## Which of the crystals that contain germanium has the wanted effective electron mass

There are 12 crystals that contain germanium to choose from. The target is an effective electron mass of 0.25 mₑ, with a tolerance of 0.02 mₑ. The candidates are calculated one after another with PBEsol in GPAW. The next table shows one value per candidate. It is the minimum direct gap, taken from earlier calculations.

```
candidate   structure  minimum direct gap (eV)
ZrSiGe2O8          C2                    4.454
GeSnO4         Pmn2_1                    0.974
ZrGe2SnO6         R3m                    2.724
SiGe2           I-4m2                    0.429
Ge2SnCO8         Cmm2                    0.932
Ge3N4           Fd-3m                    2.125
Si2GeSnO8        Cmm2                    2.376
SiGeSnSe6          P2                    0.320
HfGe4SnO8        P2/m                    1.560
CsGeI2F        P4/mmm                    0.511
Li2GePbSe4        I-4                    1.171
HfGeSO2        P4/mmm                    1.037
```

Earlier results for crystals that contain germanium show a trend. Those with a larger minimum direct gap mostly have a larger effective electron mass. We use this to guide the choice.

First, ZrGe2SnO6 is calculated. The result is 0.73 mₑ. Since the value is too high, the search moves to a smaller minimum direct gap. The next candidate is SiGe2, with 0.429 eV. It gives 0.26 mₑ. This crystal meets the target. No further candidates need to be checked.